The strain along [010] under uniaxial stress is sought at which Mg4HfSiO8 (C2/m) has a band gap of 3.224 eV, to within 0.006 eV. The band gap is calculated with PBE using VASP. Runs can be performed at -2, -1, 0, +1 and +2 %, and at no other setting.

Starting at 0 %, the calculation returns 3.296 eV. Being too high, and with the direction not yet known from one run, the result calls for a second run at -2 %. This gives 3.223 eV.

This meets the target within the tolerance. In total, two runs were needed. By interpolation between the runs, the value 3.224 eV corresponds to about -1.97 %.